The question addressed is at which share of Mo replaced by W the transverse speed of sound of AlMo4S8 (F-43m) comes to 2.11 km/s, within 0.01 km/s. It is answered with SevenNet-l3i5 calculations in SevenNet 0.13.0. Only the settings 25, 50, 75 and 100 % are available for runs.

The first run, at 50 %, gives 2.02 km/s. This is too low, and one run does not show which way to go, so a second run is made at 75 %. It gives 2.07 km/s. The last two runs, joined by a straight line, point to about 95 %. The nearest setting that can be used is 100 %, where 2.11 km/s is found. The tolerance is met, and the search is concluded after three runs.